Which of 16 crystals of four elements has a band gap of 3.241 eV, within 0.100 eV? To find out, the band gap was calculated for one candidate after another with PBEsol in Quantum ESPRESSO 7.5. All structures had first been relaxed with PBE, and these relaxed structures were then used for the calculations. The table below gives the mean atomic mass of every candidate, which was known beforehand.

| candidate | mean atomic mass (u) |
|---|---|
| Zn5Pb2SeS6 (R3m) | 72 |
| AlGa3InN5 (P1) | 42 |
| ZrHfTi2O8 (P1) | 41 |
| NaLaZr2O6 (Fm-3m) | 44 |
| GaInAsN (R3m) | 68 |
| Sc2AlGaN4 (R3m) | 30 |
| GePbCO6 (P2) | 43 |
| Ti2NiPt3Si2 (Pm) | 99 |
| CoNi2PtSi4 (P2_1/m) | 60 |
| Al2GaBN4 (Pm) | 24 |
| Hf2SiSnO8 (I-4m2) | 53 |
| TiNiMo2Ge8 (Pm) | 73 |
| Ba2YNbO6 (Fm-3m) | 55 |
| Sr2CaMoO6 (Fm-3m) | 41 |
| CsY2AsC (P4mm) | 80 |
| Ta2Mo4CN5 (P3m1) | 69 |

Among crystals of four elements, previous results show that the band gap is mostly smaller where the mean atomic mass is higher, so the choice was guided by the mean atomic mass. For the first candidate, Ta2Mo4CN5, the band gap is 0.000 eV. The result falls short of the target, so Al2GaBN4 was chosen for its lower mean atomic mass (24 u). It gives 3.152 eV. The result is within the tolerance of the target, which means this is the crystal being looked for. The search took two runs.